Zr3Sn (Fm-3m) with the strain along [111] under uniaxial stress varied to match a required mean nearest-neighbour distance

Task: find the strain along [111] under uniaxial stress that gave Zr3Sn (Fm-3m) a mean nearest-neighbour distance of 3.039 Å, to within 0.001 Å. The calculations were done with r2SCAN in the unnamed plane-wave code. The available settings were 0, +1.5, +3 and +4.5 %, and no calculations were made between or beyond them.

The first run, at +3 %, gave 3.046 Å. As the first value was too high and its trend unknown, a second run was made at +4.5 %, which gave 3.039 Å. The search was finished after two runs: at +4.5 %, the value came to 3.039 Å.